This page tracks a search among 13 films that contain nitrogen. The goal is a minimum direct gap of 0.336 eV, give or take 0.070 eV. Candidates are calculated one by one with rev-vdW-DF2 in CP2K.

Earlier calculations cover the mean nearest-neighbour distance of each candidate. The values are collected in this table.

| candidate | crystal structure | film | mean nearest-neighbour distance (Å) |
|---|---|---|---|
| Lu2YSc3In3N9(010) | – | 7 Å, Lu at the surface | 2.28 |
| Al5B5P2N8(11-20) | – | 7 Å, P at the surface | 1.65 |
| ScN(001) | rock salt | 6.8 Å | 2.19 |
| Al5B5Sb2N8(11-20) | – | 7 Å, Sb at the surface | 1.69 |
| InBSbN(11-20) | P3m1 | 3.6 Å | 1.80 |
| YIn2N3(010) | Immm | 4.8 Å | 2.34 |
| AlGaAsN(11-20) | P3m1 | 3.6 Å | 1.98 |
| YSc3Al2In3N9(010) | – | 7 Å, Al at the surface | 2.18 |
| YScInN3(010) | – | 7 Å, Y at the surface | 2.29 |
| YSc2In2N5(110) | C2/m | 9.4 Å | 2.16 |
| AlBN2(11-20) | – | 7 Å, N at the surface | 1.60 |
| YSc3Ga2In3N9(010) | – | 7 Å, Ga at the surface | 2.22 |
| Al5B5As2N8(11-20) | – | 7 Å, As at the surface | 1.67 |

Earlier results for films that contain nitrogen show a trend. Those with a larger mean nearest-neighbour distance mostly have a smaller minimum direct gap. We use this to guide the choice.

The first candidate is YSc3Al2In3N9(010). Its minimum direct gap comes out as 0.877 eV. Since the value is too high, we look for a larger mean nearest-neighbour distance. YIn2N3(010) has 2.34 Å. It gives 0.293 eV. This crystal matches the target within the tolerance. The search is done.